To find the share of K replaced by Rb giving K3AuO (Pm-3m) a formation energy of -0.6878 eV/atom (tolerance 0.0030 eV/atom), a series of PBEsol calculations was carried out in Quantum ESPRESSO. Runs can be carried out at 0, 33.3, 66.7 and 100 %, and nowhere in between.

The initial calculation, at 33.3 %, returns -0.6653 eV/atom. As the result is too high and the direction is not yet known, a further run is made at 100 %. This gives -0.6246 eV/atom. Reversing direction, the next run at 0 % gives -0.6875 eV/atom. That is close enough to the target of -0.6878 eV/atom, and the search stops after three runs.